**Which of the crystals that contain silicon has the wanted mean nearest-neighbour distance?**

Here it is shown how one of 15 crystals that contain silicon can be found with a mean nearest-neighbour distance within 0.040 Å of 2.549 Å. Each calculation is made with PBEsol in the unnamed code and covers a single candidate.

The following table lists the mean atomic mass of each candidate, which is already known.

```json
[
  {"candidate": "TiSi3O8 (P-6m2)", "mean atomic mass (u)": 21.68},
  {"candidate": "LaAuSi (P6_3mc)", "mean atomic mass (u)": 121.32},
  {"candidate": "CoNiIrRuSi8 (P2/m)", "mean atomic mass (u)": 52.97},
  {"candidate": "Zr3HfSi8 (Cm)", "mean atomic mass (u)": 56.40},
  {"candidate": "La2CdSiO6 (R-3)", "mean atomic mass (u)": 51.43},
  {"candidate": "Ni2SiGe (Pmc2_1)", "mean atomic mass (u)": 54.53},
  {"candidate": "NbSi3Ge2C2 (P3m1)", "mean atomic mass (u)": 43.31},
  {"candidate": "SiGeN2O (Cc)", "mean atomic mass (u)": 28.95},
  {"candidate": "Si3SnC4 (Cm)", "mean atomic mass (u)": 31.38},
  {"candidate": "Zr3Si3N8 (Pm)", "mean atomic mass (u)": 33.57},
  {"candidate": "ZrSi2N4 (R3m)", "mean atomic mass (u)": 29.06},
  {"candidate": "FeCoSi (P-3m1)", "mean atomic mass (u)": 47.62},
  {"candidate": "TiVSiGe (Cmm2)", "mean atomic mass (u)": 49.88},
  {"candidate": "TiZnNi3SiO8 (R3m)", "mean atomic mass (u)": 31.81},
  {"candidate": "HfTaSi (P4/nmm)", "mean atomic mass (u)": 129.17}
]
```

Among crystals that contain silicon, a higher mean atomic mass has mostly been found together with a larger mean nearest-neighbour distance in earlier results. The search is guided by this rule.

A value of 2.741 Å is obtained for LaAuSi, the first candidate. The value is too high. The next candidate is therefore Zr3HfSi8, whose mean atomic mass of 56.40 u is lower, and 2.560 Å is found for it. The crystal that was sought has thus been found.